The question is which of 14 crystals that contain aluminium has a band gap of 1.927 eV, within 0.200 eV. I answer it by calculating the candidates one after another with PBEsol0 in VASP 6.6.1. The crystal structures used here had already been relaxed with PBE before I ran these calculations. The mean atomic mass of each candidate is already known and is listed below.

```
candidate,structure,mean atomic mass (u)
Al7BN8,Pm,19.48
AlP,zinc blende,28.98
Al4B2Sb4AsP,P3m1,60.21
Al3GaIn2N6,P3m1,38.70
YScAl2O6,P-3m1,28.38
Al5GaIn2As6N2,Cm,56.99
AlIn2N3,I-4m2,49.77
Al2BAsN4,Pm,24.47
Al2Sb4As3P3,P3m1,71.56
LiAlO2,P3m1,16.48
Al3InAs3N,Pmm2,54.32
Sc2AlN3,I-4m2,26.49
YSc2AlN4,P2/m,32.73
ScAlO3,R3c,23.99
```

For crystals that contain aluminium, the band gap is mostly smaller where the mean atomic mass is higher, according to earlier results. This guided my choice.

I started with LiAlO2. Its band gap comes out as 4.249 eV.

Above target, so the next candidate is Al3GaIn2N6, with a higher mean atomic mass of 38.70 u. It gives 2.808 eV.

Drawing a straight line through the two latest results suggests a mean atomic mass of roughly 52.28 u. The closest remaining crystal is Al3InAs3N, at 54.32 u, which yields 1.242 eV.

A straight line through the last two results puts the target at a mean atomic mass of about 47.49 u. Of the remaining candidates, AlIn2N3 comes nearest (49.77 u), and it gives 2.050 eV.

This is the crystal I was looking for, so the search ends after four runs.